### Looking through crystals of space group Pmm2 for a given formation energy

Among 9 crystals of space group Pmm2, I searched for one with a formation energy of -2.321 eV/atom, within 0.080 eV/atom. The calculations used PBE in VASP, one candidate per run.

The mean atomic mass is already known for each candidate. Here it is:

```
candidate    mean atomic mass (u)
ZrHf2NbO8                      56
AlRuBi2O6                      64
Si3GeO8                        24
ZnHgTeSe                      118
Fe2CoNi2Pt3                   109
TaVN2                          65
TiTaNb2Si4                     66
Ni2PtSi                        85
HfTi3Si4                       54
```

For crystals of space group Pmm2, earlier results link the two properties. Those with a higher mean atomic mass mostly have a higher formation energy. I picked candidates on that basis.

I started with TiTaNb2Si4, which gives -0.370 eV/atom. The result is above the target. I moved to a crystal with a lower mean atomic mass, Si3GeO8 with 24 u. It comes out at -2.342 eV/atom. That settles it, after two runs in total.